Searching crystals that contain tin for a wanted formation energy

Goal: a formation energy of −1.7486 eV/atom, within 0.0900 eV/atom, among 10 crystals that contain tin. The formation energy comes from RPBE calculations in SIESTA 5.4.2, one candidate at a time. Earlier calculations provide the volume per atom for all candidates, listed here.

| candidate | structure | volume per atom (Å³) |
|---|---|---|
| Sr2TiSnO6 | P4/mmm | 13.5 |
| ZrTiSn2O6 | Amm2 | 15.4 |
| Ni3RuSn4 | R3 | 17.3 |
| CuAuSn8 | C222 | 26.7 |
| WSnO5 | Pmn2_1 | 15.1 |
| Si2Ge4SnPb | Cm | 27.7 |
| ZrSn3S8 | R-3m | 25.5 |
| SiGe2Sn | P-4m2 | 27.0 |
| ZnCd3Sn2Se5S | P3m1 | 32.1 |
| CoNi3Sn4 | R3 | 17.0 |

The choice is guided by earlier results for crystals that contain tin. In these, crystals with a larger volume per atom mostly also have a higher formation energy.

I start with CoNi3Sn4, which gives 0.0818 eV/atom.

Too high, so I pick Sr2TiSnO6, whose volume per atom is smaller at 13.5 Å³. Its result is −2.6229 eV/atom.

A straight line through the last two results puts the target at a volume per atom of about 14.6 Å³. Of those left, WSnO5 comes nearest (15.1 Å³). It gives −1.5894 eV/atom.

Summary after three runs: the search found no crystal. With −1.7486 eV/atom as the target, the search rule and the results in hand place the wanted volume per atom between 13.5 Å³ and 15.1 Å³, and no remaining candidate has a value there. The closest result was −1.5894 eV/atom, for WSnO5.